Finding the pressure that gives SnSiO4 (Pmma) a chosen minimum direct gap

At which pressure does the minimum direct gap of SnSiO4 (Pmma) come to 2.34 eV, within 0.02 eV? We determine this with PBE in VASP. Calculations are possible at 0, 1.5, 3, 4.5 and 6 GPa and at no intermediate or further settings.

Our first run uses 0 GPa and returns 2.14 eV. A first result below the target at the outermost setting leaves only one direction open. The search therefore turns to 3 GPa and finds 2.34 eV. This lies within the tolerance of the target, so the search ends.